Calculations with PBE+D4 in the unnamed code were performed for one candidate at a time, in order to identify among 8 crystals of the CdI2 type one whose density is 15.6 g/cm³, within 0.2 g/cm³.

The mean atomic mass of each candidate is already known and is listed below.

```
candidate  mean atomic mass (u)
Ta2N                        125
TiTe2                       101
TaS2                         82
PtSe2                       118
SnSe2                        92
ZrS2                         52
SnS2                         61
PtS2                         86
```

In the search, use was made of the tendency, seen in earlier results for crystals of the CdI2 type, of a higher mean atomic mass to go mostly with a higher density. First, PtSe2 was calculated, yielding a density of 9.9 g/cm³. As the value fell short of the target, Ta2N, whose mean atomic mass is higher at 125 u, was calculated next and gave 15.6 g/cm³. The search was accordingly concluded, this crystal being the one that was looked for.